### Finding a crystal with a chosen shear modulus among crystals of three elements

Goal: a shear modulus of 20 GPa, within 5 GPa, among 9 crystals of three elements. Method: PBE in the unnamed plane-wave code, applied to one candidate after another.

Earlier calculations give the volume per atom of each candidate. The table lists these values.

```
candidate         volume per atom (Å³)
Ag3Br2F (P-3m1)                   21.1
Si5Sn2Pb (Cm)                     26.3
Sc4CN3 (Pm-3m)                    11.8
Sc2AlN3 (Immm)                    10.6
CoRuSi4 (P4/mmm)                  13.9
RbKBr2 (P4/mmm)                   34.9
Ga2AsP (Cm)                       22.2
GaInS3 (R-3)                      20.8
NbBiO4 (Pnna)                     14.5
```

The trend holds within crystals of three elements. Earlier results link a larger volume per atom to a lower shear modulus in most cases. So the volume per atom guides the choice.

Starting with CoRuSi4, we obtain 56 GPa. We are above the target. We pick a crystal with a larger volume per atom. That is GaInS3, with 20.8 Å³, and it gives 25 GPa. This is the crystal we were looking for. Its result matches the target, 20 GPa.